Which of 14 crystals of space group I-42m has a mean nearest-neighbour distance of 1.99 Å, within 0.02 Å? We calculate the mean nearest-neighbour distance for one candidate at a time, with PBE in Quantum ESPRESSO.

For all candidates the mean atomic mass is known in advance. Here it is:

| candidate | mean atomic mass (u) |
|---|---|
| Zn2InAgSe4 | 84 |
| BaCaZr2O6 | 46 |
| Zn2InAuSe4 | 95 |
| TiTl2CdTe4 | 135 |
| SrCaHf2O6 | 58 |
| AlGa2InP4 | 51 |
| LuScAl2O6 | 37 |
| Zr3GeO8 | 40 |
| AlIn2BN4 | 40 |
| LaScAl2O6 | 33 |
| AlGaIn2N4 | 48 |
| BaRu2PbO6 | 64 |
| Al4As3P | 45 |
| Zn2InCuSe4 | 78 |

For crystals of space group I-42m, earlier results link the two properties: when the mean atomic mass is higher, the mean nearest-neighbour distance is mostly larger. We choose candidates with this in mind.

We start with BaRu2PbO6. The result is 2.15 Å.

This is too high. So we pick a crystal with a lower mean atomic mass: AlGaIn2N4, with 48 u. It gives 2.00 Å.

This is the crystal we are looking for, so the search ends.